# Picking a crystal from crystals that contain scandium by its effective electron mass

Which of these 12 crystals that contain scandium has an effective electron mass of 0.508 mₑ, within 0.030 mₑ? I calculated the effective electron mass with PBEsol in VASP, one candidate at a time. The band gap of each candidate is already known from earlier calculations, and I list it in the table below.

| candidate | structure | band gap (eV) |
|---|---|---|
| YSc6Ga3N10 | Pm | 0.77 |
| ScTaO4 | P-1 | 3.38 |
| ScTaO4 | Pc | 2.94 |
| ScIn3Cu4O8 | P2/m | 0.63 |
| Sc2Al2GaP5 | Imm2 | 1.06 |
| Sc5In2N7 | I-4m2 | 1.72 |
| Sc3Ti2N3O4 | I-4m2 | 0.40 |
| ScAl3B4N8 | Pm | 2.27 |
| ScAlN2 | P-6m2 | 1.66 |
| La2ScGaO6 | P4/mmm | 2.81 |
| LuScO3 | P-3m1 | 3.65 |
| ScAlInN3 | P2_1 | 2.43 |

In earlier results for crystals that contain scandium, the effective electron mass is mostly larger when the band gap is larger. This trend guides the choice. The search starts at YSc6Ga3N10, whose effective electron mass is 0.405 mₑ. Since the result is below the target, I picked ScAlN2, with a larger band gap of 1.66 eV. Its result is 0.532 mₑ. That matches the target of 0.508 mₑ within the tolerance, so this crystal is the one, found after two runs.